Which of 8 crystals of space group R-3m has a basal-plane phonon-limited electron mobility at 300 K of 435.0 cm²/(V s), within 4.0 cm²/(V s)? The basal-plane phonon-limited electron mobility at 300 K is calculated with r2SCAN in VASP 6.6.1, one candidate at a time. The mobility also draws on other calculations: HSE06 bands from VASP, and GGA electron–phonon couplings from Quantum ESPRESSO.

Known values of the band gap, from earlier calculations, are listed for each candidate below.

```
candidate  band gap (eV)
Sr2SeS              2.70
BP                  1.01
LiInSe2             1.29
Ca2TeSe             1.96
ScAuO2              2.21
Ca2TeS              1.77
NaScS2              2.06
SrMgTe2             2.21
```

The search relies on a trend seen in earlier results for crystals of space group R-3m. Those with a larger band gap mostly have a lower basal-plane phonon-limited electron mobility at 300 K.

The first calculation, for LiInSe2, gives 79.3 cm²/(V s). That is too low, so the next candidate has a smaller band gap: BP, with 1.01 eV. It gives 432.7 cm²/(V s). This crystal meets the target, which ends the search after two runs.